Here the question is at which biaxial strain in the (10-10) plane the density of PbSb2O6 (P-31m) comes to 6.75 g/cm³ (within 0.01 g/cm³). Calculations with r2SCAN+rVV10+SOC in the unnamed plane-wave code provide the answer. Runs are available at 0, +0.8, +1.6 and +2.4 % and at no other settings.

At 0 %, the starting point, the result is 6.96 g/cm³. The value so far is too high. Since stretching a crystal usually lowers its density, the next run moved to +0.8 %, which gave 6.89 g/cm³. The linear estimate based on the last two runs is about +2.40 %. Running at +2.4 %, the nearest setting on offer, gives 6.75 g/cm³. This meets the target of 6.75 g/cm³ within the tolerance, which concludes the search.